Dependence of the lattice parameter c of ZrTiTa2Si2 (Amm2) on pressure

At what pressure does the lattice parameter c of ZrTiTa2Si2 (Amm2) reach 12.076 Å within 0.008 Å? Runs with LDA in VASP settle this. Calculations are available only at 0, 3, 6, 9 and 12 GPa, so the answer must be chosen from these settings.

A first calculation at 0 GPa yields 12.175 Å. The value so far is too high. Since pressure usually shortens the lattice parameters, the next run uses 3 GPa, which gives 12.136 Å.

A linear estimate places the target at about 7.6 GPa. At 9 GPa, the nearest available setting, the result is 12.055 Å. The runs at 3 GPa and 9 GPa fall on either side of the target. A run at 6 GPa, lying between the two, gives 12.095 Å. With 12.076 Å lying between the results for the adjacent settings 6 GPa and 9 GPa, and neither result within the tolerance, no setting qualifies. The result for 6 GPa, 12.095 Å, is the closest. Linear interpolation suggests about 7.4 GPa as the setting that would reach the target.